### Screening of films that contain aluminium by electron affinity

This section searches 9 films that contain aluminium for an electron affinity of 5.103 eV, with a tolerance of 0.060 eV. Each candidate is calculated in turn with LDA using GPAW 26.7.0. All calculations start from structures relaxed beforehand with HSE06.

Earlier calculations provide the band gap for all candidates. These values are collected below.

| candidate | crystal structure | film | band gap (eV) |
|---|---|---|---|
| ZnAlSbTe(11-20) | R3m | 8.7 Å | 1.33 |
| AlGa2As2P(010) | Imm2 | 17.8 Å | 0.86 |
| CaAl2O4(010) | P2_1/m | 9.4 Å | 4.03 |
| InAlN2(010) | Pna2_1 | 10.0 Å | 1.32 |
| AlSiP3(001) | Pnma | 9.1 Å | 0.23 |
| ZnAlPS(11-20) | R3m | 5.7 Å | 1.14 |
| SrAlGaSe4(101) | P4/nbm | 12.0 Å | 1.81 |
| AlBPN(11-20) | P3m1 | 6.3 Å | 1.86 |
| AlWO4(110) | C2/m | 14.5 Å | 0.72 |

For films that contain aluminium, earlier results indicate that the band gap and the electron affinity mostly move in opposite directions: a larger band gap tends to accompany a smaller value of electron affinity. The choice of candidates follows this.

Starting with CaAl2O4(010), the electron affinity is found to be 1.670 eV. To raise the value, the next candidate is AlSiP3(001), with a smaller band gap of 0.23 eV. Its result is 5.097 eV. This is the crystal that was looked for, and the search ends.